**Finding the uniaxial strain along z that sets the volume per atom of TiAl (P4/mmm)**

The aim is to find the uniaxial strain along z at which TiAl (P4/mmm) has a volume per atom of 14.87 Å³ within 0.03 Å³, using LDA calculations in the unnamed plane-wave code. Runs are available only at -3, -2.5, -2, -1.5, -1, -0.5, 0, +0.5, +1, +1.5, +2.5 and +3 %.

The first run, at 0 %, gives 15.31 Å³. The current value is too high, and stretching a crystal usually gives it more volume. This points to −3 % as the next setting. It gives 14.85 Å³. This is within the tolerance, and the search ends.